**Biaxial strain in the (110) plane needed for a chosen strain normal to the plane in BaTe (rock salt)**

I want the biaxial strain in the (110) plane at which the strain normal to the plane of BaTe (rock salt) reaches 1.53 %, within 0.20 %. I calculate it with LDA in VASP. Only -2, -1, +1 and +2 % can be computed, so I stay with those.

First run, at -1 %: 0.78 %. I need to correct a value that is too low. Given that a crystal that is stretched in a plane usually gets thinner across it, the setting to try is -2 %. It yields 1.58 %.

This result is within the tolerance, so no further runs are needed. If interpolated between runs, 1.53 % falls at about -1.94 %.